### Search over biaxial strain in the (001) plane for the mean nearest-neighbour distance of Sc5Al2N7 (C2/m)

The question is which biaxial strain in the (001) plane brings the mean nearest-neighbour distance of Sc5Al2N7 (C2/m) to 2.1359 Å, within 0.0010 Å. It is answered with PBEsol in GPAW 26.7.0. The data set covers -1.5, -1, -0.5 and 0 % and no other settings.

The first run, at 0 %, gives 2.1439 Å.

The value so far is too high. Since stretching a crystal usually moves its atoms apart, the next run uses -0.5 %. It gives 2.1365 Å. This is within the tolerance. The search ends here.